## Screening crystals of four elements by effective hole mass

Among 12 crystals of four elements, we look for one with an effective hole mass of 0.383 mₑ, within 0.040 mₑ. The effective hole mass is calculated for one candidate at a time with TM in VASP 6.6.1.

The table below gives the band gap for each candidate, taken from earlier calculations.

```
candidate	band gap (eV)
MgZrAlIr (F-43m)	1.0
Ga2CuPS2 (I-4m2)	0.6
SiGe2SnO8 (Immm)	2.1
Al2GaSb2P (Imm2)	0.6
La2MgSiO6 (R-3)	3.8
YSc2InN4 (Cmmm)	0.8
MgZrTlIr (F-43m)	0.7
Mg2GaAgTe4 (I-42m)	1.6
LaLuNb2S8 (I-4)	1.1
MgZrInIr (F-43m)	0.8
Sr2AgSbO6 (I4/m)	0.8
La2MgHfO6 (R-3)	4.5
```

For crystals of four elements, earlier results suggest a useful rule: where the band gap is larger, the effective hole mass is mostly larger too. This helps decide which candidate to try.

We start with LaLuNb2S8. Its effective hole mass is 0.933 mₑ. The result is above the target. Turning to a crystal with a smaller band gap, we pick Ga2CuPS2 (0.6 eV) and get 0.365 mₑ. The target of 0.383 mₑ has now been reached closely enough, and this crystal ends the search after two runs.